The goal is a density of 4.13 g/cm³ for RbF (rock salt), with a tolerance of 0.01 g/cm³. We vary the strain along [001] under uniaxial stress and calculate each case with PET-OMAD-S+D3(BJ) in UPET. The available settings are limited to -1, 0, +1 and +2 %. Other settings cannot be computed.

A first calculation at 0 % gives 4.10 g/cm³. Here the result is too low. Since stretching a crystal usually lowers its density, we can tell where to look rather than guess. The next run uses -1 %, and it yields 4.13 g/cm³. That value is near enough to the target, so we stop after two runs.